# Screening films that contain nitrogen by minimum direct gap

Question: which of 13 films that contain nitrogen reaches a minimum direct gap of 0.515 eV, within 0.090 eV? I answer it one calculation at a time, with r2SCAN in the unnamed code. Earlier calculations give the mean nearest-neighbour distance of each candidate:

| candidate | crystal structure | film | mean nearest-neighbour distance (Å) |
|---|---|---|---|
| ScGaN2(10-10) | R-3m | 3.6 Å | 1.9622 |
| AlGa3P2N2(010) | Cm | 3.5 Å | 1.9474 |
| NaLi2Sc3N3Cl3(010) | Cm | 5.0 Å | 2.0792 |
| Sc5AlN6(100) | C2/m | 19.9 Å | 2.1602 |
| YSc4N5(100) | C2/m | 9.4 Å | 2.0967 |
| MgSiN2(11-20) | P3m1 | 6.2 Å | 1.7553 |
| InN(11-20) | wurtzite | 10.7 Å | 2.1192 |
| Sc2InN3(10-10) | P-3m1 | 5.6 Å | 2.0259 |
| AlBN2(010) | Pmc2_1 | 10.1 Å | 1.6560 |
| YAl2N3(100) | P2_1/m | 11.1 Å | 1.9477 |
| Si3As3N(0001) | P6_3/m | 7.7 Å | 2.0306 |
| Sc3GaN4(100) | I4/mmm | 11.2 Å | 2.1568 |
| ScAlN2(110) | P4/mmm | 17.2 Å | 2.1018 |

Among films that contain nitrogen, a larger mean nearest-neighbour distance has mostly gone with a smaller minimum direct gap in earlier results. This guides my choice. Starting with ScGaN2(10-10): 1.561 eV. Too high. Moving to a larger mean nearest-neighbour distance, the next choice is InN(11-20) (2.1192 Å), which yields 0.577 eV. That matches 0.515 eV, so the search ends here.